Calculations with PBE+D3(BJ) in VASP 6.6.1 determine at which share of Bi replaced by Sb the volume per atom of GeSnBi4Te8 (Cm) comes to 32.48 Å³ within 0.07 Å³. The available settings are limited to 0, 25, 50, 75 and 100 %.

A first run at 100 % gives a value of 31.02 Å³. Because the first run already sits at the end of the available range and its result is too low, the search continues on the one remaining side with 75 %, which yields 31.36 Å³. Since the previous step falls short, we proceed in the same direction to 50 %, which yields 31.76 Å³. The last two runs define a straight line that meets the target at about 5 %. We therefore calculate at 0 %, the nearest option, which gives 32.46 Å³. The result meets the target of 32.48 Å³ within the tolerance, so the search stops after four runs.